Sought here is the share of As replaced by P that gives LiZnAs (half-Heusler) a Debye temperature of 478.5 K within 6.0 K. The values come from r2SCAN in the unnamed plane-wave code. Runs are possible only at 0, 25, 50, 75 and 100 %.

The search begins at 25 %, with a result of 424.5 K.

Since the value is too low and a single run cannot tell the direction, 75 % is tried next, giving 482.4 K.

The target of 478.5 K is met within the tolerance, and the search is complete after two runs.

Between the runs, an interpolation places exactly 478.5 K at about 71.6 %.